The task is to pick, from 8 crystals of space group I4_1/amd, a crystal whose Sommerfeld coefficient is 1.27 mJ/(K²·mol of atoms), within 0.05 mJ/(K²·mol of atoms). The Sommerfeld coefficient is computed with PBEsol+DMFT in w2dynamics 1.1.5 on the bands of Quantum ESPRESSO 7.5, one candidate after another. Before these calculations, the structures had been relaxed with a different method, r2SCAN. DMFT describes the paramagnet at 600 K.

Here is the quasiparticle mass enhancement for each candidate, taken from earlier calculations:

| candidate | mass enhancement |
|---|---|
| TiB2 | 1.075 |
| NbO2 | 1.104 |
| CrB | 1.238 |
| MoB | 1.081 |
| TiSe2 | 1.082 |
| TiS2 | 1.046 |
| TiB | 1.147 |
| Al2Co | 1.291 |

Earlier results show that, for crystals of space group I4_1/amd, those with a larger quasiparticle mass enhancement mostly have a larger Sommerfeld coefficient. The choice of candidates follows this.

Starting with NbO2, the calculated Sommerfeld coefficient is 0.69 mJ/(K²·mol of atoms). Too low, so the next choice is TiB, whose quasiparticle mass enhancement is larger at 1.147. The result is 1.26 mJ/(K²·mol of atoms). This crystal matches the target within tolerance, which ends the search.